# Elastic constant C11 among crystals of space group R-3m

Given 8 crystals of space group R-3m, we look for one whose elastic constant C11 equals 75.1 GPa within 10.0 GPa, calculating candidates one by one with MACE-MPA-0 in MACE. The table lists the mean nearest-neighbour distance of every candidate, taken from earlier calculations.

```
candidate   mean nearest-neighbour distance (Å)
MnCuS2                                   2.2128
YAlN2                                    2.2094
Zr2Ti2CN3                                2.2133
SrZnS2                                   2.7260
TaNbGe2                                  2.6124
Mg5Cd2O7                                 2.1726
Ca3In3CdPb                               3.3571
RuMoN2                                   2.1564
```

Among crystals of space group R-3m, a larger mean nearest-neighbour distance mostly goes with a lower elastic constant C11, according to earlier results. The search uses this rule.

For Ca3In3CdPb, the first candidate, the calculation gives 40.7 GPa. The result is below target, so a smaller mean nearest-neighbour distance is called for. SrZnS2 has 2.7260 Å and comes out at 70.6 GPa. The search therefore ends with this crystal.